The aim was to find the biaxial strain in the (0001) plane for which the volume per atom of In6SbAs2P3 (P31m) equals 28.2 Å³ within 0.1 Å³. All runs used GFN1-xTB in tblite 0.8.0. Calculations are available only at the following settings: -2, -1, 0, +1 and +2 %.

We began at +2 %, which yields 28.8 Å³. Because stretching a crystal usually gives it more volume, a value that is too high indicates on which side the target lies. The next run was therefore made at +1 % and yielded 28.5 Å³. From a linear estimate based on the last two runs, the target should be reached near 0.0 %. The run at 0 %, the nearest available setting, gives 28.1 Å³. This agrees with the target of 28.2 Å³ within the tolerance, and the search ends after three runs.

The table below summarizes all runs described above, in chronological order.

| strain (%) | volume per atom (Å³) |
|---|---|
| 2 | 28.8 |
| 1 | 28.5 |
| 0 | 28.1 |